Reaching a target Young's modulus for TiN (rock salt) by adjusting the share of Ti replaced by Zr

Our task concerns TiN (rock salt). We look for the share of Ti replaced by Zr at which its Young's modulus is 403.68 GPa, within 4.00 GPa. The calculations use PBEsol and run in Quantum ESPRESSO. Only the following settings can be chosen for a run: 0, 25, 50, 75 and 100 %.

First we try 0 %. We obtain 503.35 GPa.

The first run sat at one end of the range of settings, and its result came out too high. That leaves settings on one side only. The next run, at 25 %, gives 458.19 GPa.

From the last two runs, a linear estimate gives about 55 %. The nearest available setting is 50 %. It yields 430.57 GPa.

A straight line through the two latest points crosses the target at roughly 74 %. So we go to 75 %, the nearest setting. This gives 416.97 GPa.

Draw a straight line through the last two runs. It reaches the target at about 99 %. The nearest available setting is 100 %, which gives 405.85 GPa.

This result is within the tolerance. No more runs are needed.